The target is a density of 5.88 g/cm³ for ZnCdTe2 (P-4m2), with a tolerance of 0.05 g/cm³. We vary the share of Zn replaced by Mg and calculate each setting with PBEsol in GPAW. Keep in mind that calculations can be run only at 0, 25, 50, 75 and 100 %, so the answer has to be one of these settings.

We start at 100 % and obtain 4.85 g/cm³.

Since the first run, at the very edge of the range, fell short of the target, the search could only move one way. The run at 50 % followed and returned 5.33 g/cm³.

The result moved toward the target without reaching it. Going further, to 25 %, gives 5.59 g/cm³.

Still short of the target, though the direction is right. A run at 0 % gives 5.85 g/cm³.

This meets the target of 5.88 g/cm³ within the tolerance, so no further runs are needed.